At which pressure does the mean nearest-neighbour distance of PbS (rock salt) come to 2.8700 Å, within 0.0050 Å? We answer this with SCAN calculations in GPAW 26.7.0. Runs are available at 0, 2, 4 and 8 GPa and at no other setting.

At 0 GPa, the first calculation yields 2.9758 Å. With the value too high, the study turns to the side that the physics favours, because pressure usually brings the atoms closer together. It runs 2 GPa and obtains 2.9443 Å. The last two runs define a straight line that hits the target at about 6.7 GPa. We calculate at the nearest available setting, 8 GPa, which gives 2.8696 Å. This is within the tolerance, so the search ends.